Tuning the density of states near the Fermi level of Ti2NbMo3 (Cmmm) by biaxial strain in the (001) plane

For Ti2NbMo3 (Cmmm), we look for the biaxial strain in the (001) plane that brings the density of states near the Fermi level to 1.03 states/eV per atom, allowing a tolerance of 0.01 states/eV per atom. Each run is a calculation with PBE in SIESTA. The structures used here were not relaxed with the same method. They had been relaxed earlier with PBEsol. It is worth stating the constraint explicitly: the only settings available for runs are -2.4, -1.2, 0, +1.2 and +2.4 %.

The first run, at 0 %, gives 1.07 states/eV per atom. The result lies above the target, and one run alone does not tell us the direction. At −1.2 % we get 1.11 states/eV per atom. The straight line through the two most recent results crosses the target close to +1.2 %. So we run at +1.2 %, the nearest setting, and get 1.03 states/eV per atom. That lies within the tolerance of the target, so the search ends here.

Set out in sequence, the runs just described are as follows.

| strain (%) | DOS within 0.2 eV of the Fermi level (states/eV per atom) |
|---|---|
| 0 | 1.07 |
| −1.2 | 1.11 |
| 1.2 | 1.03 |